This problem asks for the biaxial strain in the (0001) plane that brings the band gap of AlInO3 (R3c) to 4.66 eV, within 0.02 eV. Each run is a GLLB-SC calculation in GPAW. All calculations use crystal structures that had previously been relaxed with PBEsol. Runs are possible at -2, -1, 0, +1 and +2 %, and at no intermediate or other setting.

The search begins at 0 %, where the result is 4.62 eV.

This value is too low. Since a single run does not show in which direction to move, a second run is made at -1 %. It gives 4.72 eV.

Neither -1 % nor 0 % gives a result within the tolerance, although the target of 4.66 eV lies between them and they are neighbours among the available settings. The nearer one is 0 %, with 4.62 eV. By linear interpolation, the target would be reached at about -0.4 %.